The search here runs through 10 crystals of four elements, looking for a density of 12.75 g/cm³ within 0.30 g/cm³. Each candidate is calculated in turn with r2SCAN, using VASP.

The mean atomic mass of every candidate is already known and is listed below.

\begin{tabular}{lr}
\hline
candidate & mean atomic mass (u) \\
\hline
V2CoNi2Si4 (P3m1) & 43.4 \\
TaAlCuPt (F-43m) & 116.6 \\
TiTa2Si3Ge3 (C2) & 79.1 \\
K2MgC2O6 (R-3m) & 20.2 \\
Sc2AlInN4 (P2/m) & 36.0 \\
HfTi2VSi4 (Pmm2) & 54.7 \\
Ca8MgCdSe10 (P3m1) & 62.4 \\
ScHfW2Mo2 (Imm2) & 130.5 \\
AlGa6P4N3 (R3m) & 43.7 \\
TiCrAgS4 (Imma) & 48.0 \\
\hline
\end{tabular}

Earlier results for crystals of four elements show that those with a higher mean atomic mass mostly have a higher density as well, which helps guide the choice.

Starting with Sc2AlInN4, the calculation gives 5.42 g/cm³. To bring the value up, a crystal with a higher mean atomic mass is chosen: TaAlCuPt, at 116.6 u. It gives 12.93 g/cm³. That matches the target of 12.75 g/cm³, so this crystal is the one sought.